The task was to find the strain along [010] under uniaxial stress that brought the density of Ta2NbCr3C6 (Pmmm) to 9.400 g/cm³, within 0.008 g/cm³. Calculations were done with PBEsol in VASP 6.6.1. The search was limited to the settings for which runs were possible, namely -0.75, 0, +0.75 and +1.5 %.

A first run at 0 % gave 9.454 g/cm³. So far the value had been too high. As stretching a crystal usually lowers its density, the search continued at +1.5 %, where the result was 9.348 g/cm³. Following a straight line through the previous two runs to about +0.76 %, we ran at the nearest setting, +0.75 %, and obtained 9.400 g/cm³. This met the target of 9.400 g/cm³ within the tolerance after three runs in total.